Tuning the minimum direct gap of In2CdTe2Se2 (C2) by strain along [100] under uniaxial stress

Objective: find the strain along [100] under uniaxial stress at which the minimum direct gap of In2CdTe2Se2 (C2) reaches 0.759 eV within 0.010 eV. Each run is a PBE calculation in Quantum ESPRESSO. Runs are available only at the following settings: -3, -1.5, 0, +1.5 and +3 %.

Starting at 0 %, the result is 0.707 eV.

This is below the target. One run does not show in which direction to move, so a second run is made at −3 %. It gives 0.549 eV.

A straight line through the last two runs reaches the target at about +1.0 %. The nearest available setting is +1.5 %, which gives 0.763 eV.

The search is terminated: the tolerance is satisfied after three runs.